### A target maximum zone-centre phonon frequency without LO shift among crystals of space group P3m1

Using PET-OMAD-S+D3(BJ) in UPET 0.3.1, the maximum zone-centre phonon frequency without LO shift is calculated candidate by candidate until one of the 12 crystals of space group P3m1 comes within 30 cm⁻¹ of 392 cm⁻¹.

For each candidate, the bulk modulus is already known from earlier calculations:

\begin{tabular}{lr}
\hline
candidate & bulk modulus (GPa) \\
\hline
Zn2BrN & 58.1 \\
MgCdPI & 31.2 \\
AlGaIn4N6 & 152.1 \\
Hf2Si3C5 & 181.7 \\
Mg2ZnCdTe4 & 42.7 \\
Zn3Te2Se & 58.1 \\
Ga2InSb3 & 49.9 \\
AlGaPN & 120.2 \\
GaInSb2 & 48.6 \\
Mg3Te2Se & 40.7 \\
ZnSiN2 & 191.2 \\
Al4TeSeS2 & 36.7 \\
\hline
\end{tabular}

Within crystals of space group P3m1, earlier results point to a higher maximum zone-centre phonon frequency without LO shift for those with a higher bulk modulus, in most cases. This serves as a guide in the search.

First in line is Al4TeSeS2, with a maximum zone-centre phonon frequency without LO shift of 469 cm⁻¹.

That is too high, so a crystal with a lower bulk modulus comes next: MgCdPI, with 31.2 GPa. It gives 399 cm⁻¹.

Here the search is complete. This is the crystal that matches 392 cm⁻¹.